The question for Sr5Si3 (I4/mcm) is this: at which biaxial strain in the (001) plane does its mean nearest-neighbour distance come to 3.0971 Å, within 0.0009 Å? Calculations with PET-OMat-S in UPET will tell us. In answering this, we are restricted to the settings at which a run can be made, namely 0, +0.5, +1 and +1.5 %.

Our first run is made at +1.5 % and returns 3.1159 Å.

To correct a value that is too high, we use the fact that stretching a crystal usually moves its atoms apart. It points to +1 % as the next setting, for which we find 3.1090 Å.

If we draw a straight line through the last two results, it meets the target at roughly +0.14 %. We therefore run at 0 %, the closest setting available, and obtain 3.0976 Å.

That falls within the tolerance, so no further runs are needed, and the search is complete after three runs.